Sought: the share of I replaced by Cl at which the mean nearest-neighbour distance of BaIF (P4/nmm) reaches 2.910 Å, within 0.008 Å. This is answered by calculations with PBEsol in GPAW. Runs can be performed at the following settings only: 0, 25, 50, 75 and 100 %.

The first run is made at 100 %. Result: 2.814 Å. An extreme setting was used first and produced a result below the target. Only one side of the range is left to search. 75 % gave 2.853 Å.

A straight line through the two latest results meets the target at about 38 %. The setting 50 % is taken as nearest and gives 2.880 Å. A straight line through the last two runs reaches the target at about 22 %. The nearest available setting, 25 %, gives 2.915 Å. This is close enough to the target. The search was completed in four runs.